At which share of Ge replaced by Sn does the lattice parameter a of GeS2 (P4_2/nmc) reach 3.49 Å, within 0.01 Å? Calculations with PET-OMat-S+D3(BJ) in UPET answer this. Runs are available only at 0, 25, 50, 75 and 100 %.

The search starts at 50 %, which gives 3.63 Å. Too high, but the direction is not yet known, so the next run is at 100 %. It gives 3.77 Å. A linear estimate from the last two results puts the target near 0 %. The closest setting is 0 %, which gives 3.49 Å. This meets the target of 3.49 Å within the tolerance, and the search stops after three runs.